Selecting from titanium-doped crystals that contain nitrogen by maximum gap near the Fermi level

We look for a crystal with a maximum gap near the Fermi level of 0.79 eV within 0.06 eV among 11 titanium-doped crystals that contain nitrogen. Each candidate gets its own PBEsol calculation in the unnamed plane-wave code. The table below lists the distance to the site's neighbours for each candidate, taken from earlier calculations.

```
candidate	crystal structure	defect	mean distance to neighbours (Å)
YSc4InN6	Cm	Ti-doped, cell of 24 atoms	2.18
BaHfN2	P4/nmm	Ti-doped, cell of 32 atoms	2.05
Ta3NbN4O4	Cm	Ti-doped, cell of 48 atoms	2.02
Sc2GaInN4	P2_1/m	Ti-doped, cell of 32 atoms	2.14
Hf3N4	I-43d	Ti-doped, cell of 28 atoms	2.26
Hf3N2O3	Cmcm	Ti-doped, cell of 32 atoms	2.03
ZnGaNO	Pca2_1	Ti-doped, cell of 32 atoms	1.91
Y3Al2GaIn2N8	Cm	Ti-doped, cell of 32 atoms	2.17
ScInN2	R-3m	Ti-doped, +1.6% biaxial strain in the (0001) plane, cell of 28 atoms	2.20
NbN	I4_1md	Ti-doped, cell of 36 atoms	2.20
Al5In3N8	Pm	Ti-doped, cell of 32 atoms	1.96
```

We let earlier results guide the choice: for titanium-doped crystals that contain nitrogen, the maximum gap near the Fermi level is mostly smaller where the distance to the site's neighbours is larger.

1. We start with Ti-doped Al5In3N8, which gives 1.64 eV.
2. That is too high, so we take a crystal with a larger distance to the site's neighbours: Ti-doped Sc2GaInN4, with 2.14 Å. It gives 1.12 eV.
3. A straight line through the last two results places the target at a distance to the site's neighbours of about 2.25 Å. Among the remaining candidates, Ti-doped Hf3N4 comes nearest, with 2.26 Å, and gives 0.81 eV.

With this the target 0.79 eV is reached, and this crystal is our answer. The search uses three runs.